## The pressure at which La (hcp) reaches a target volume per atom

We look for the pressure at which the volume per atom of La (hcp) reaches 35.1 Å³ within 0.4 Å³, and answer this with r2SCAN calculations in the unnamed code. The available settings are 0, 2, 4 and 8 GPa, and no others.

A first calculation at 0 GPa gives 38.0 Å³. So far the result is too high, and pressure lowers the volume per atom. The search therefore continues with 4 GPa and obtains 32.7 Å³. Drawing a straight line through the last two results, we expect the target at about 2.2 GPa. The nearest setting, 2 GPa, yields 35.2 Å³. With this value inside the tolerance, no further run is needed.